This search covers 11 crystals of space group C2/m that contain oxygen. The target is a minimum direct gap of 1.1 eV, with a tolerance of 0.2 eV, and I calculate the candidates singly with PBE0@PBE in GPAW. Before these calculations, the structures had been relaxed with PBE. The mean atomic mass of each candidate is already known and is listed below.

\begin{tabular}{lr}
\hline
candidate & mean atomic mass (u) \\
\hline
Ga2O3 & 37.5 \\
Na2CO3 & 17.7 \\
TaAlO4 & 45.3 \\
Y4PClO4 & 48.6 \\
Al2O3 & 20.4 \\
Ge3SnO8 & 38.7 \\
Pb6S5O & 118.3 \\
Pb6Te5O & 158.1 \\
ZnSnO3 & 46.4 \\
Mg5HgO6 & 34.8 \\
NaAuO2 & 63.0 \\
\hline
\end{tabular}

Among crystals of space group C2/m that contain oxygen, earlier results show that a higher mean atomic mass mostly goes with a smaller minimum direct gap. I let this guide which candidate to try.

1. Starting with TaAlO4, I get 6.9 eV for the minimum direct gap.
2. Since the result is too high, I moved to Pb6S5O, whose mean atomic mass is higher at 118.3 u. The result is 1.2 eV.

This is the crystal I was looking for, so the search ends after two runs.